Among 9 crystals of space group Pm that contain sulfur, we seek a crystal whose band gap equals 0.4 eV to within 0.1 eV. Candidates are calculated one after the other with PBEsol, using VASP.

The formation energy of each candidate is known from earlier calculations and is listed in the following table.

| candidate | formation energy (eV/atom) |
|---|---|
| Mg3Zn5S8 | -1.029 |
| PtSn3Te2Se3S3 | -0.307 |
| CrAg6GeS8 | -0.225 |
| Pb4TeSeS2 | -0.453 |
| ZnSnS2 | -0.500 |
| Cs2S3N2O3 | -0.567 |
| ZnHg3TeSe2S | -0.244 |
| Mg2BeCd2HgS6 | -0.844 |
| Zn3CdSe2S2 | -0.683 |

Within crystals of space group Pm that contain sulfur, those with a higher formation energy have in earlier results mostly shown a smaller band gap. The next candidate is chosen with this in mind. CrAg6GeS8 is calculated first and gives 0.2 eV. This is too low, so a crystal with a lower formation energy is taken next: PtSn3Te2Se3S3, with a formation energy of -0.307 eV/atom. It gives 0.0 eV. The rule of thumb fails for PtSn3Te2Se3S3, whose result moved away from the target. Factors other than the formation energy evidently contribute, and further candidates are examined. Since the value is too low, the search moves to a lower formation energy and takes ZnSnS2 (-0.500 eV/atom), which yields 0.4 eV. This is the crystal that was looked for, and the search stops here.